The task is to find a biaxial strain in the (0001) plane for ZrTiN2 (P-6m2). At that biaxial strain in the (0001) plane, the in-plane stress should be −9.81 GPa, within 0.90 GPa. Calculations with r2SCAN in VASP answer this. The settings at which a calculation may be performed are restricted to -1.5, -0.75, +0.75 and +1.5 %.

The first result is 4.60 GPa. It comes from the run at +0.75 %. So far the result was too high. It is known that more stretching needs more tensile stress. That pointed to −0.75 % as the next setting. The run gave −4.69 GPa.

A straight line through the last two runs reaches the target at about −1.58 %. The nearest available setting is −1.5 %. It gives −9.47 GPa. The target is −9.81 GPa, and this is within the tolerance. We stop here.

Here are all the runs described above. They are listed in the order they were made.

| strain (%) | in-plane stress (GPa) |
|---|---|
| 0.75 | 4.60 |
| −0.75 | −4.69 |
| −1.5 | −9.47 |